For TiO2 (I4_1/amd), we look for the biaxial strain in the (001) plane that brings the band gap to 2.16 eV, allowing a deviation of 0.02 eV, and we do so by running PBE calculations in SIESTA 5.4.2. Here the choice is limited: a run can be performed at -2, -1, 0, +1 and +2 %, and at no other setting.

The first run, at +1 %, gives 1.97 eV. That lies below the target. With only one run we do not yet know which way to move, so we add a run at -1 %, which yields 2.16 eV. The result therefore lies close enough to the target of 2.16 eV, and we stop after two runs.